Searching among crystals that contain hydrogen for a given density

Which of 12 crystals that contain hydrogen has a density of 3.18 g/cm³, give or take 0.20 g/cm³? To answer this, we calculate the density of one candidate after another, using PBEsol in Quantum ESPRESSO. We can use the mean atomic mass, which is already known for all candidates, and which the table below lists.

| candidate | structure | mean atomic mass (u) |
|---|---|---|
| Hf3TiH8 | I4/mmm | 49.3 |
| Ca2FeH6 | Fm-3m | 15.8 |
| CdHF | half-Heusler | 44.1 |
| SrH2 | fluorite | 29.9 |
| RbHgH3 | cubic perovskite | 57.8 |
| K2PtH6 | Fm-3m | 31.0 |
| Na4HI3 | Pm-3m | 59.2 |
| BaH2 | Pnma | 46.4 |
| LiPbH3 | cubic perovskite | 43.4 |
| InH3O3 | P6_3/m | 23.7 |
| CaGaGeH | P3m1 | 45.9 |
| AlHO2 | Pmn2_1 | 15.0 |

We can guide the search with a trend seen in earlier results for crystals that contain hydrogen: where the mean atomic mass is higher, the density is mostly higher as well.

The calculation for Ca2FeH6, our first candidate, yields 2.84 g/cm³. Because the value is below the target, we look for a higher mean atomic mass and take SrH2 (29.9 u). Its result is 3.06 g/cm³. This matches the target of 3.18 g/cm³, so the search stops after two runs.